**A search over the strain along [0001] under uniaxial stress for a chosen density of WMo3N4 (P-6m2)**

The question here is which strain along [0001] under uniaxial stress brings the density of WMo3N4 (P-6m2) to 11.243 g/cm³ within 0.010 g/cm³, and we address it with MACE-MPA-0 in MACE. Only the settings -4.5, -3, -1.5 and 0 % were available for the calculations, and any answer must be drawn from them.

The search opens with a run at 0 %, which gives 11.022 g/cm³.
The value so far was too low. Because stretching a crystal usually lowers its density, the next run used −3 %, which gave 11.175 g/cm³.
The straight line through the two latest points crosses the target at about −4.3 %, and the nearest available setting, −4.5 %, yields 11.240 g/cm³.
After three runs, the setting −4.5 % gives 11.240 g/cm³, which meets the target of 11.243 g/cm³.